Here the question is which of 13 crystals of two elements reaches a band gap of 0.8 eV within 0.2 eV, answered by calculating one candidate at a time with HSE06+D3(BJ) in the unnamed plane-wave code.

Each candidate's mean atomic mass, known before the search, is shown below.

| candidate | structure | mean atomic mass (u) |
|---|---|---|
| GeO2 | CdI2 type | 34.9 |
| In2Se3 | Cmc2_1 | 93.3 |
| GaSe | R3m | 74.3 |
| GeS2 | P4_2/nmc | 45.6 |
| GaS | C2/m | 50.9 |
| CdO | rock salt | 64.2 |
| GaSe | C2/m | 74.3 |
| TaO2 | CdI2 type | 71.0 |
| In2O3 | Cmc2_1 | 55.5 |
| SO2 | Aea2 | 21.4 |
| SnS2 | P6_3/mmc | 60.9 |
| CuO | P3_221 | 39.8 |
| GaS | R3m | 50.9 |

The choice of candidates was guided by earlier results for crystals of two elements, in which those with a higher mean atomic mass mostly show a smaller band gap.

The search opens with GaS (R3m), whose band gap comes out at 2.2 eV.

The value lies above the target. The search therefore moves to TaO2, whose mean atomic mass of 71.0 u is higher, and obtains 0.0 eV.

The linear estimate based on the last two results is a mean atomic mass of about 63.7 u. Of the candidates not yet calculated, CdO (64.2 u) lies nearest and yields 1.0 eV.

The search thus ends with this crystal, which meets the target within the tolerance.